**Control of the density of HgTe (zinc blende) by biaxial strain in the (001) plane**

This search seeks the biaxial strain in the (001) plane at which the density of HgTe (zinc blende) equals 7.75 g/cm³ within 0.01 g/cm³, computed with r2SCAN in the unnamed code. Calculations are available only at -4.5, -3, -1.5 and 0 %.

Starting at 0 % gives 7.67 g/cm³. With the value too low, the next step follows from physics: stretching a crystal usually lowers its density. Hence −1.5 %, giving 7.75 g/cm³. This is within tolerance, and the search ends.